## Finding the strain along [100] under uniaxial stress that gives Ba2ScTaO6 (Pmm2) a chosen uniaxial stress

Aim: find the strain along [100] under uniaxial stress at which Ba2ScTaO6 (Pmm2) has a uniaxial stress of 6.97 GPa, within 0.80 GPa. Method: r2SCAN, run in VASP. The available settings are -3, -1.5, +1.5 and +3 %, and no others.

First run at −1.5 %: the result is −4.46 GPa.

+3 % is tried next because the value so far is too low and more stretching needs more tensile stress. The result is 7.33 GPa.

That is within the tolerance, so the search ends here.